Which of these 9 crystals that contain nitrogen has a minimum direct gap of 3.6 eV, give or take 0.1 eV? One candidate at a time, PBEsol calculations in SIESTA answer that. Before these runs, all structures were relaxed with PBE. For all candidates, the mean atomic mass is known beforehand:

```
candidate,mean atomic mass (u)
Al3In2B3N8 (Pm),28.4
ScAl2InN4 (R3m),33.7
Si5GeN8 (I-4),23.2
YAl2N3 (Immm),30.8
Y2Sc4GaN7 (R3m),37.5
GaInN2 (R-3m),53.1
YAl3N4 (C2/m),28.2
Sc3InBN5 (R3m),33.1
Y3Al3In2N8 (Pm),43.1
```

To pick the next candidate, it helps that earlier results for crystals that contain nitrogen show the minimum direct gap mostly falling as the mean atomic mass rises: a higher mean atomic mass tends to mean a smaller minimum direct gap.

First up is Al3In2B3N8, which gives 0.9 eV.

With the last result too low, Si5GeN8 follows (mean atomic mass 23.2 u, which is lower), and it gives 3.6 eV.

It falls within the tolerance, so the crystal has been found.